The question here is at which biaxial strain in the (11-20) plane the in-plane stress of InN (wurtzite) reaches −1.0 GPa, within 0.2 GPa. Calculations with PBEsol in VASP 6.6.1 are used to answer it. Calculations are available only at the following settings: -1, -0.5, +0.5 and +1 %.

A first calculation at +0.5 % yields 1.1 GPa. The value so far is too high. Since more stretching needs more tensile stress, the next setting to try is −1 %, which gives −2.1 GPa. A linear estimate from the last two points puts the target near −0.48 %, so we run at −0.5 %, the closest setting, and obtain −1.1 GPa. This is close enough to −1.0 GPa to end the search, which took three runs in total.

To summarise the procedure, the runs are set out below in the order in which they were carried out.

<table>
<tr><th>strain (%)</th><th>in-plane stress (GPa)</th></tr>
<tr><td>0.5</td><td>1.1</td></tr>
<tr><td>−1</td><td>−2.1</td></tr>
<tr><td>−0.5</td><td>−1.1</td></tr>
</table>